Here we search 15 crystals with the rock-salt structure for one with a net spin moment per atom of 3.310 μB, accepting a deviation of 0.080 μB. The calculations, made one candidate at a time, use PBEsol in PySCF 2.15.1. For each candidate, the density of states near the Fermi level is known from earlier calculations and is shown below.

\begin{tabular}{lr}
\hline
candidate & DOS within 0.2 eV of the Fermi level (states/eV per atom) \\
\hline
MnO & 0.46 \\
TbBi & 3.53 \\
TbS & 1.52 \\
GdP & 0.13 \\
GdN & 0.05 \\
GdS & 0.40 \\
HoAs & 6.96 \\
PrO & 4.16 \\
ErP & 7.04 \\
EuO & 0.48 \\
SmBi & 1.61 \\
GdAs & 0.13 \\
FeO & 0.61 \\
EuSe & 0.23 \\
MnTe & 0.62 \\
\hline
\end{tabular}

Among crystals with the rock-salt structure, a higher density of states near the Fermi level has mostly gone together with a smaller net spin moment per atom in earlier results. This helps us decide which candidate to try next.

To begin with, we calculate HoAs and find a net spin moment per atom of 1.991 μB. We are below the target, so we look for a lower density of states near the Fermi level. The choice falls on TbBi, with 3.53 states/eV per atom, which gives 3.249 μB. This crystal therefore meets the target of 3.310 μB, and the search is complete. It took two runs.